Calculations with LDA in SIESTA are made for one candidate at a time, to find which of 15 crystals that contain zinc has a mean nearest-neighbour distance of 2.585 Å within 0.030 Å.

For every candidate, the mean atomic mass is already available, as listed below.

\begin{tabular}{lr}
\hline
candidate & mean atomic mass (u) \\
\hline
ZnSn2O3 (P4/nmm) & 58.47 \\
LiZnN (P-43m) & 28.78 \\
MgZnO2 (C2/m) & 30.42 \\
MgZnSeS (P3m1) & 50.18 \\
ZnCdSnO4 (Imma) & 51.50 \\
Mg2Zn4Ga3InO12 (Pm) & 37.55 \\
YZn (rock salt) & 77.14 \\
SrZn2As2 (P-3m1) & 73.64 \\
ZnAlPS (R3m) & 38.85 \\
ZnCdTe2 (Pmc2\_1) & 108.25 \\
ZnSe (R3m) & 72.18 \\
Zn2PBr (P3m1) & 60.41 \\
ZrZnIr2 (Heusler) & 135.26 \\
Zn5Te4Se (R3m) & 91.63 \\
ScZn3InO6 (R3m) & 41.08 \\
\hline
\end{tabular}

For crystals that contain zinc, a higher mean atomic mass has mostly been found together with a larger mean nearest-neighbour distance. The next candidate is chosen on this basis. A mean nearest-neighbour distance of 2.341 Å is obtained for the first candidate, Zn2PBr. The result falls short of the target, and a candidate with a higher mean atomic mass is therefore chosen, namely Zn5Te4Se (91.63 u). It yields 2.539 Å. With a straight line through the last two results, the target is placed at a mean atomic mass of about 98.88 u. Of the candidates left, ZnCdTe2 is nearest, at 108.25 u, and the result is 2.663 Å. The search was stopped after three runs. A mean atomic mass between 91.63 u and 108.25 u is indicated for the wanted crystal, but none of the remaining candidates lies in that interval. The nearest value, 2.539 Å, was found for Zn5Te4Se.